Which of 10 crystals of space group P4_2/mcm has a volume per atom of 29.51 Å³, within 0.90 Å³? To answer this, candidates are calculated one after another with PBE in VASP. For every candidate, the mean atomic mass is known beforehand, as shown below.

| candidate | mean atomic mass (u) |
|---|---|
| GaSe4 | 77.1 |
| Ag3Sb2 | 113.4 |
| K | 39.1 |
| CuH2 | 21.9 |
| Ba2ZnP2 | 80.4 |
| Tl | 204.4 |
| PdB3 | 34.7 |
| Ca2O | 32.1 |
| ScAl3F | 29.0 |
| C | 12.0 |

For crystals of space group P4_2/mcm, earlier results show that a higher mean atomic mass mostly goes with a larger volume per atom, and the choice of candidates followed this trend.

CuH2 is calculated first, with a result of 8.70 Å³.

Too low, so a crystal with a higher mean atomic mass is tried: GaSe4, at 77.1 u, which gives 29.22 Å³.

This crystal meets the target within the tolerance, which ended the search after two runs.